**Matching a wanted density within a set of crystals of space group P3m1**

The search covered 12 crystals of space group P3m1, and the aim was a density of 5.1 g/cm³, within 0.1 g/cm³. The density was obtained for each candidate in turn with PBE+D3 in GPAW. Before the search, the mean atomic mass of every candidate was available. These values are listed in the table that follows.

| candidate | mean atomic mass (u) |
|---|---|
| InAgAu3 | 162.7 |
| AlGa2As3 | 65.2 |
| Zn2HgTe2Se | 110.9 |
| Ga4Te3S | 86.7 |
| BeCd2Te3 | 102.8 |
| MgZnBiI | 106.4 |
| Al2InP3 | 43.6 |
| GeSeS | 61.2 |
| Al2BiAs | 84.5 |
| Ga2SeS | 62.6 |
| Al3SbP2 | 44.1 |
| Al3SbAs2 | 58.8 |

Earlier results for crystals of space group P3m1 had shown that those with a higher mean atomic mass mostly had a higher density, and this guided the choice.

The first crystal calculated was InAgAu3. Its density came out at 13.3 g/cm³.

The value lay above the target. The next candidate therefore had a lower mean atomic mass: GeSeS, with 61.2 u, which gave 4.7 g/cm³.

A linear estimate from the last two results placed the target near a mean atomic mass of 65.9 u. The closest remaining candidate was AlGa2As3, with 65.2 u, which gave 4.6 g/cm³.

Against expectation, the result for AlGa2As3 lay further from the target, showing that the mean atomic mass was not all that counted. Further candidates followed. As the value was below the target, Al2BiAs was calculated next, having a higher mean atomic mass, 84.5 u. It gave 5.1 g/cm³.

It was thus the crystal that had been looked for, with a result matching the target of 5.1 g/cm³.